Tuning the strain normal to the plane of AlCu (P2_1/m) by biaxial strain in the (010) plane

At which biaxial strain in the (010) plane does the strain normal to the plane of AlCu (P2_1/m) reach 1.539 %, within 0.200 %? We answer this with calculations using PBEsol in VASP. The available settings are -2, -1, +1 and +2 %. Values between them cannot be run.

Starting at +1 %, the calculation gives −0.826 %.

The next run uses −1 % and gives 0.729 %. This choice follows from two facts: the value so far is too low, and a crystal that is stretched in a plane usually gets thinner across it.

A linear estimate from the last two runs puts the target near −2.0 %. We use the closest available setting, −2 %. It gives 1.531 %.

This is within the tolerance, so the search ends.